Finding the strain along [11-20] under uniaxial stress that gives ScInN2 (R3m) a chosen phonon-limited electron mobility at 300 K along the stress

Wanted is the strain along [11-20] under uniaxial stress at which the phonon-limited electron mobility at 300 K along the stress of ScInN2 (R3m) comes to 925.74 cm²/(V s), give or take 7.00 cm²/(V s). The answer comes from calculations with PBEsol in Quantum ESPRESSO 7.5. For the mobility, the bands were fitted to HSE06 in VASP, and the electron–phonon couplings come from a GGA in Quantum ESPRESSO. Results can be obtained at 0, +0.75, +1.5 and +2.25 % only.

At 0 %, the first calculation gives 828.67 cm²/(V s).

The first run used a setting at one end of the range. Its value was too low. Only settings on one side remain. The next run uses +0.75 %. It gives 922.30 cm²/(V s). This lies within the tolerance. The search ends after two runs.